# Finding the pressure that gives Ti3V2N5 (R-3m) its wanted volume per atom

The task: find the pressure that gives Ti3V2N5 (R-3m) a volume per atom of 8.57 Å³, within 0.02 Å³. We use PBEsol in VASP 6.6.1. The available runs use 0, 5, 10, 15 and 20 GPa, and nothing lies in between.

Starting at 0 GPa, we find 8.95 Å³. At this point the value is too high. The next run uses 5 GPa, because pressure lowers the volume per atom, and it gives 8.82 Å³. The last two runs, joined by a straight line, point to about 14.6 GPa. At 15 GPa, the nearest available setting, we find 8.57 Å³. This meets the target of 8.57 Å³ within the tolerance, after three runs in total.